The task is to find, among 12 crystals of space group Pm that contain sulfur, a crystal whose effective hole mass is 0.44 mₑ, within 0.01 mₑ. Each candidate is calculated in turn with PBE as implemented in SIESTA.

The table below lists the band gap of the candidates, as obtained in earlier calculations.

```json
[
  {"candidate": "Zn3HgSeS3", "band gap (eV)": 0.81},
  {"candidate": "HgPb3SeS3", "band gap (eV)": 0.52},
  {"candidate": "Zn3CdTe3S", "band gap (eV)": 0.89},
  {"candidate": "SrPbS2O6", "band gap (eV)": 3.66},
  {"candidate": "ZnCd3Se2S2", "band gap (eV)": 0.77},
  {"candidate": "Mn3ZnSe3S", "band gap (eV)": 0.45},
  {"candidate": "Mn3HgSeS3", "band gap (eV)": 0.34},
  {"candidate": "Mg3HgSeS3", "band gap (eV)": 1.49},
  {"candidate": "Zn8TeSe2S5", "band gap (eV)": 0.79},
  {"candidate": "MgCd3SeS3", "band gap (eV)": 1.35},
  {"candidate": "MgZn3SeS3", "band gap (eV)": 2.03},
  {"candidate": "Zn8Te3Se2S3", "band gap (eV)": 0.89}
]
```

The choice of the next candidate follows a tendency seen in earlier results for crystals of space group Pm that contain sulfur, where a larger band gap mostly goes with a larger effective hole mass.

We start with Zn8Te3Se2S3, which gives 0.25 mₑ. Since the result is too low, the next candidate should have a larger band gap. We choose Mg3HgSeS3, with 1.49 eV, and obtain 0.44 mₑ. This value agrees with the target of 0.44 mₑ within the tolerance, so this crystal is the one looked for.